Matching a required minimum direct gap within crystals that contain bismuth

Sought: one of 10 crystals that contain bismuth with a minimum direct gap of 0.9 eV, within 0.1 eV. Candidates are calculated one at a time with r2SCAN in VASP. Before these calculations, each structure was relaxed with PBEsol.

For all candidates the mean atomic mass is known and listed below.

```
candidate     structure  mean atomic mass (u)
ScAlBi2O6          C2/m                  58.6
ZnSiBi2O6            R3                  60.7
Ba2TaBiO6          Amm2                  76.1
Cs2CuBiF6         Fm-3m                  65.2
Ba2TaBiSe6        Fm-3m                 113.8
BaSrBi4O12         P2/m                  69.6
Ge2Bi2Te3Se2         Cm                 122.7
ScBiO3              R3c                  60.4
K2LiBiCl6        P4/mmm                  50.7
AlBiO3           I4/mcm                  56.8
```

The choice is guided by earlier results for crystals that contain bismuth: a higher mean atomic mass usually comes with a smaller minimum direct gap. First candidate: K2LiBiCl6. Its minimum direct gap comes out as 1.9 eV. The value lies above the target, so Ba2TaBiO6 is chosen for its higher mean atomic mass, 76.1 u. It yields 0.9 eV. The result is within the tolerance. This crystal is the one sought, found after two runs.